## Locating a desired effective hole mass among crystals of two elements

Here the aim was an effective hole mass of 1.12 mₑ, within 0.10 mₑ, among 15 crystals of two elements. Each candidate was calculated in turn at the WC level in Quantum ESPRESSO 7.5.

The band gap of each candidate, known from earlier calculations, is listed in the following table.

```
candidate           band gap (eV)
ZnSe (zinc blende)            1.2
SrF2 (fluorite)               7.0
NaN3 (R-3m)                   4.0
MgSe (zinc blende)            2.5
ZrO2 (P4_2/mnm)               3.6
SiO2 (Ama2)                   5.8
KCl (rock salt)               5.1
B6P (R-3m)                    2.4
CdF2 (fluorite)               2.9
CdSe (zinc blende)            0.4
SrTe (rock salt)              1.6
VF2 (rutile)                  0.6
CdTe (zinc blende)            0.6
KI (rock salt)                3.9
InP (zinc blende)             0.5
```

In earlier results for crystals of two elements, those with a larger band gap were mostly found to have a larger effective hole mass, and the candidates were selected accordingly.

The first candidate, InP, gives an effective hole mass of 0.10 mₑ. Being too low, the value calls for a larger band gap. For MgSe, with 2.5 eV, the result is 0.49 mₑ. Following the linear estimate of about 5.7 eV for the band gap, the next candidate was SiO2 (5.8 eV), which yields 4.29 mₑ. From the last two results, a straight line meets the target at a band gap of roughly 3.0 eV. Among those left, CdF2 is nearest with 2.9 eV, and its result is 2.75 mₑ. With the results in hand and the search rule applied, the wanted crystal is expected to have a band gap between 2.5 eV and 2.9 eV. Among the candidates not yet tried, none lies in that range, and the search therefore ends here. The closest value was found for MgSe, namely 0.49 mₑ.